## Pressure as a means of setting the volume per atom of Zr3HfO8 (Cmmm)

The aim is to find the pressure at which Zr3HfO8 (Cmmm) has a volume per atom of 10.69 Å³, to within 0.01 Å³. Calculations were carried out with PBEsol in VASP. The available settings are limited to 0, 2, 4 and 6 GPa.

The value obtained at 0 GPa, the starting point, is 10.77 Å³. The result up to this point is too high. Given that pressure lowers the volume per atom, the setting 4 GPa is taken next, and it gives 10.61 Å³. According to a straight line through the last two values, the target should be met at roughly 2.0 GPa. The run at 2 GPa, the nearest setting available, gives 10.69 Å³. As this lies within the tolerance around the target value, 10.69 Å³, the search stops here after three runs.